Which of the 10 crystals of three elements has a formation energy of -1.3819 eV/atom, to within 0.0700 eV/atom? Calculations with SevenNet-l3i5 in SevenNet answer this, taking one candidate at a time. The mean atomic mass of each candidate is already known and is listed below.

```
candidate,mean atomic mass (u)
ZnPbSe2 (R-3m),107.63
Pt4Si3Ge5 (P-43m),102.31
Zr4TiO10 (R-3m),38.18
ZnPbTe2 (R-3m),131.94
GeSnO4 (F-43m),42.56
Ni2PI (Pmn2_1),68.81
GaInN2 (R-3m),53.14
ZrTiSi2 (Pmc2_1),48.82
Hf7NbC4 (R3m),115.87
RuSi3O8 (Immm),26.11
```

The choice is guided by earlier results for crystals of three elements, in which a higher mean atomic mass was mostly accompanied by a higher formation energy.

Calculation begins with GaInN2, which gives 0.1970 eV/atom.

Too high. Next: RuSi3O8, with a lower mean atomic mass (26.11 u). Result: -2.0856 eV/atom.

A straight line through the last two results puts the target at a mean atomic mass of about 34.44 u. Of the crystals left, Zr4TiO10 comes nearest, with 38.18 u, and gives -3.1646 eV/atom.

Deviation: the result for Zr4TiO10 lies further from the target, although its mean atomic mass suggested otherwise. The mean atomic mass is not decisive by itself. The search is continued. Since the value lies below the target, ZrTiSi2 is chosen for its higher mean atomic mass of 48.82 u. It yields -0.8266 eV/atom.

From a straight line through the two latest results, the mean atomic mass sought is about 46.29 u, so GeSnO4, whose mean atomic mass of 42.56 u is nearest among those remaining, is calculated next. It gives -1.3559 eV/atom.

The target of -1.3819 eV/atom is met by GeSnO4, at -1.3559 eV/atom, after five runs.